The aim is to find the biaxial strain in the (110) plane at which the onset of strong absorption of CdGeP2 (I-42d) reaches 2.002 eV, within 0.009 eV. Calculations with HLE17 in VASP 6.6.1 answer this. The geometries used here come from an earlier relaxation with HSE06. Runs could be carried out at 0, +0.8, +1.6 and +2.4 % and at no other setting.

At 0 %, the result is 2.114 eV. The first run was made at an extreme setting. Its result was too high. This left only the settings on one side as candidates. The next choice was +1.6 %, which gave 2.001 eV. With this result, the target of 2.002 eV is met within the tolerance. The search is complete. An interpolation between the runs places the exact value of 2.002 eV at about +1.586 %.